The aim is to find the strain along [11-20] under uniaxial stress at which Ta2WB6 (R-3m) has a density of 12.37 g/cm³, within 0.01 g/cm³. The density is calculated with MS-PBEl in VASP 6.6.1. Calculations are available only at -2, -1, 0, +1 and +2 %.

A first calculation at 0 % gives 12.47 g/cm³.

The value so far is too high. Since stretching a crystal usually lowers its density, the next setting is +1 %, which gives 12.42 g/cm³.

A straight line through the two latest runs meets the target at roughly +2.0 %. The next run is therefore at +2 %, the nearest available setting, giving 12.37 g/cm³.

The target value 12.37 g/cm³ is reached within the tolerance, which ends the search.